# Screening crystals of space group C2 by minimum direct gap

I searched 9 crystals of space group C2 for a minimum direct gap of 1.12 eV, with a tolerance of 0.20 eV, calculating one candidate at a time with PBEsol in VASP. The table below lists the mean nearest-neighbour distance of every candidate, as known from earlier calculations.

```
candidate    mean nearest-neighbour distance (Å)
TiSn2O6                                   1.9204
Al2In5N7                                  2.0075
Sc2B3N5                                   1.6081
Al2GaIn2Sb5                               2.6898
Sc4N3F3                                   2.0666
HfSi3O8                                   1.6469
HfSi4GeO12                                1.6490
MgAlInTe2S2                               2.4300
KLiTa2O6                                  2.0385
```

I chose the next candidate using a trend from earlier results: for crystals of space group C2, a larger mean nearest-neighbour distance mostly means a smaller minimum direct gap.

The first candidate is TiSn2O6, and its minimum direct gap comes out as 2.98 eV. This is too high, so a crystal with a larger mean nearest-neighbour distance is next: MgAlInTe2S2, with 2.4300 Å. It gives 1.49 eV. With the value too high, the next candidate is Al2GaIn2Sb5, with a larger mean nearest-neighbour distance (2.6898 Å). It yields 0.43 eV. Going through my results again, the search rule says the crystal I want should have a mean nearest-neighbour distance somewhere from 2.4300 Å to 2.6898 Å. I checked the candidates I haven't run yet, and none of them lands there. The closest value I have is 1.49 eV, for MgAlInTe2S2, so I'll leave the search at that.